For Si3Ge5 (P3m1), we search for the share of Ge replaced by C that yields a lattice parameter c of 13.1827 Å within 0.2000 Å, running PBE calculations in VASP. Runs are available at 0, 20, 80 and 100 % and at no other settings.

A first run at 20 % returns 12.5509 Å.

The first value is too low, but the way up is not yet clear. A run at 0 % gives 13.0609 Å. The value now falls within the tolerance, which ends the search after two runs.